Minimum direct gap of SiGe (zinc blende) as a function of thickness of a hydrogen-capped film with (110) faces: locating a target value

This section determines, by WC calculations in GPAW 26.7.0, the thickness of a hydrogen-capped film with (110) faces that brings the minimum direct gap of SiGe (zinc blende) to 1.11 eV with a tolerance of 0.06 eV. Structural relaxation was carried out separately, with PBEsol, before the present calculations were run. It should be borne in mind that the workflow permits runs at 3.9, 5.9, 7.9 and 9.8 Å alone.

A first calculation at 3.9 Å returns 2.20 eV.

The first run was made at one end of the range of settings, and its value came out too high. Only settings on one side of it therefore remain, so 5.9 Å was run next, giving 1.55 eV.

Still short of the target, though heading the right way, so the next run goes on to 7.9 Å. The result is 1.25 eV.

Continuing in the same direction, since the last step did not go far enough, a run at 9.8 Å gives 1.09 eV.

This run, at 9.8 Å, gives 1.09 eV, which is close enough to 1.11 eV. The search took four runs.